The aim here is to find the biaxial strain in its plane for which Sn2SeS3 (single layer) has an ionisation energy of 6.56 eV, within 0.01 eV, using revPBE calculations in GPAW 26.7.0. The crystal structures had been relaxed with PBE before these calculations. Runs are limited to 0, +0.75, +1.5 and +3 %, and no intermediate settings are available.

The initial calculation at 0 % yields 6.45 eV. At the extreme setting used first, the value was too low. Settings on one side are therefore the only ones left, and +0.75 % was tried next. It gave 6.51 eV. A straight line through the last two runs reaches the target at about +1.38 %. The nearest available setting is +1.5 %, which gives 6.56 eV. This meets the target: at +1.5 % the value is 6.56 eV, after three runs in total.